At which share of V replaced by Sn does the mean nearest-neighbour distance of VO2 (rutile) come to 1.9499 Å, within 0.0050 Å? We settle this by calculations with PBE in VASP. Calculations are available only at the following settings: 0, 25, 50, 75 and 100 %.

The search opens with a run at 75 %, which gives 2.0043 Å. Being above the target, this result calls for a second run to find the trend. At 50 % we obtain 1.9611 Å.

We are closer but not there yet, so the next run goes further, to 25 %. It yields 1.9484 Å. That is close enough to the target of 1.9499 Å, and the search stops. For reference, an interpolation between the runs gives about 28.0 % for exactly 1.9499 Å.